We determine the strain along [0001] under uniaxial stress at which the mean nearest-neighbour distance of GaInN2 (R-3m) reaches 2.1927 Å to within 0.0008 Å, using PBEsol calculations performed with Quantum ESPRESSO 7.5. The set of settings at which runs were possible comprises 0, +1, +2 and +3 % and no others.

At 0 %, the first result is 2.1875 Å. The current value is too low. As stretching a crystal usually moves its atoms apart, the appropriate next setting is +1 %, for which the calculation returned 2.1912 Å.

The result approached the target without attaining it, and the next setting, +3 %, lies further on. It returns 2.1997 Å. The target lies between the results at +1 % and +3 %, so the next run is made at +2 %, between them. It gives 2.1952 Å. With the target of 2.1927 Å falling between the results for +1 % and +2 %, and no further setting available between them, the search ends without a result inside the tolerance. The nearest value, 2.1912 Å, is obtained for +1 %. By linear interpolation, the target would correspond to approximately +1.4 %.